The task: find the biaxial strain in the (001) plane at which YScAl2N4 (Pmm2) has a band gap of 0.62 eV, within 0.01 eV. We use PBE in VASP 6.6.1 for each run. Keep the available settings in mind. They are -3, -2, -1 and 0 %, and nothing in between.

First run: at 0 %, we get 0.83 eV. Since the first setting was at the end of the list and gave a value that is too high, the remaining settings all lie on one side. We take −1 %. The result is 0.77 eV. Using a straight line through the last two runs, we expect the target near −3.5 %. The closest setting is −3 %, and it gives 0.62 eV. The search ends here, after three runs, since this result meets the target within the tolerance.